## Picking one of the crystals of three elements by its refractive index

Question: which of 11 crystals of three elements reaches a refractive index of 2.501, within 0.030? Candidates are taken one by one and calculated with LDA in VASP 6.6.1.

The table below collects the band gap for every candidate, as found in earlier calculations.

```
candidate                  band gap (eV)
Cs2ICl (R-3m)                       3.84
YTaO4 (I-4m2)                       2.53
MgZnO2 (R-3m)                       2.84
BaZrO3 (cubic perovskite)           3.12
ScTaO4 (P-4m2)                      2.42
Si2GeN4 (R3m)                       2.56
NaLi3O2 (Pn-3m)                     4.17
BaTiO3 (Amm2)                       1.94
LiICl2 (R-3m)                       1.36
SrCaTe2 (R-3m)                      1.28
AlInO3 (R3c)                        2.57
```

Earlier results for crystals of three elements show that those with a larger band gap mostly have a lower refractive index. This guides the choice of the next candidate. We start with Si2GeN4. Its refractive index comes out as 2.374. That is below the target, so the next candidate has a smaller band gap: ScTaO4, at 2.42 eV. It gives 2.485. The result is within the tolerance. This is the crystal we were searching for.